Setting the maximum zone-centre phonon frequency without LO shift of HfB2 (P6/mmm) by varying the pressure

This part of the report searches for the pressure that gives HfB2 (P6/mmm) a maximum zone-centre phonon frequency without LO shift of 831 cm⁻¹, within 2 cm⁻¹, based on calculations with PBEsol in Quantum ESPRESSO 7.5. Only the settings 0, 2.5, 5 and 10 GPa were available for the runs.

Starting at 10 GPa, the calculation returns 860 cm⁻¹. Run one used an end setting and came out too high. That leaves settings on one side only. Next is 2.5 GPa, which gives 830 cm⁻¹. This value is sufficiently close to the target, and so no further runs were needed. If one interpolates between the runs, the value of exactly 831 cm⁻¹ would lie at about 2.75 GPa.